**Search over share of Sr replaced by Ba for a chosen volume per atom of SrSnO3 (Imma)**

This entry records a search over share of Sr replaced by Ba for SrSnO3 (Imma). The target is a volume per atom of 13.514 Å³, within 0.040 Å³, and each run is a PBEsol calculation in VASP 6.6.1. The available runs cover 0, 25, 75 and 100 % and nothing in between.

I start at 75 % and get 13.959 Å³.
The result lies above the target. I do not yet know which way to go, so I try 0 %, which gives 13.294 Å³.
From a straight line through the last two runs I expect the target near 25 %, so I go to 25 %, the closest available. The result is 13.528 Å³.
This result meets the target within the tolerance, and three runs were enough.